### Tuning the volume per atom of AlGa3Sb4 (Amm2) by share of Sb replaced by As

Target: a volume per atom of 22.83 Å³ for AlGa3Sb4 (Amm2), within 0.30 Å³. Setting: share of Sb replaced by As. Method: PBEsol in GPAW 26.7.0. Calculations are available only at 0, 25, 50, 75 and 100 %.

The search begins at 25 %, with a result of 27.33 Å³. Too high so far. With one run, the way is unclear. We test 75 %, which gives 24.47 Å³. This moves toward the target but falls short. At 100 %, further on, the result is 23.02 Å³. This value is close enough to 22.83 Å³. The search is complete after three runs.